The aim is to find the pressure at which the lattice parameter c of Si7Ge3 (R3m) equals 48.599 Å to within 0.050 Å. Calculations were performed with GFN1-xTB in tblite 0.8.0. Calculations are available only at 0, 1.5, 3 and 6 GPa.

The first run, at 0 GPa, gives 48.868 Å. It is known that pressure usually shortens the lattice parameters. As the value so far is too high, the next run used 3 GPa and yielded 48.320 Å. A linear estimate based on the last two runs gives about 1.5 GPa. Of the available settings, 1.5 GPa is closest. It yields 48.580 Å. This is within the tolerance, and the search ends after three runs.